The question: at which biaxial strain in the (11-20) plane does the strain normal to the plane of GaN (wurtzite) reach −1.52 %, within 0.20 %? Calculations with PBE in Quantum ESPRESSO 7.5 answer it. Runs are available only at -3, -1.5, +1.5 and +3 %.

We begin at −1.5 %. The result is 0.98 %.

So far the value is too high. We know that a crystal that is stretched in a plane usually gets thinner across it. The search therefore moves to +3 %. The result is −1.55 %.

This falls within the tolerance. No further runs are needed.